## Dependence of the strain normal to the plane of TiCoGe (P-62m) on the biaxial strain in the (10-10) plane

To find the biaxial strain in the (10-10) plane for which the strain normal to the plane of TiCoGe (P-62m) is -0.43 % (within 0.09 %), I ran a series of PBEsol calculations in Quantum ESPRESSO. Only -1, -0.5, +0.5 and +1 % can be used as settings.

I started at +1 %, which gives -0.89 %.

At this point the result was too low. It is known that a crystal that is stretched in a plane usually gets thinner across it, so the next run used -0.5 % and gave 0.45 %.

A linear estimate from the last two points gives about +0.49 %, so I chose the nearest available setting, +0.5 %. This yields -0.45 %.

This falls within the tolerance, which ends the search after three runs.